The aim is to find the biaxial strain in the (10-10) plane at which LuScTi2O6 (P-3m1) has a mean nearest-neighbour distance of 2.037 Å, to within 0.001 Å. Runs are made with SevenNet-l3i5 in SevenNet. Possible runs are restricted to the settings 0, +0.8, +1.6 and +2.4 %.

We start at 0 % and obtain 2.029 Å.
The value so far is too low. Since stretching a crystal usually moves its atoms apart, the next setting should lie on the side that corrects this, so the next run uses +1.6 %. It gives 2.034 Å.
From the last two results, a straight line meets the target at roughly +2.56 %. The run at +2.4 %, the closest available, gives 2.037 Å.
That is close enough to the target 2.037 Å, and the search ends after three runs.

The following table sets out each of these runs in the order in which it was made.

<table>
<tr><th>strain (%)</th><th>mean nearest-neighbour distance (Å)</th></tr>
<tr><td>0</td><td>2.029</td></tr>
<tr><td>1.6</td><td>2.034</td></tr>
<tr><td>2.4</td><td>2.037</td></tr>
</table>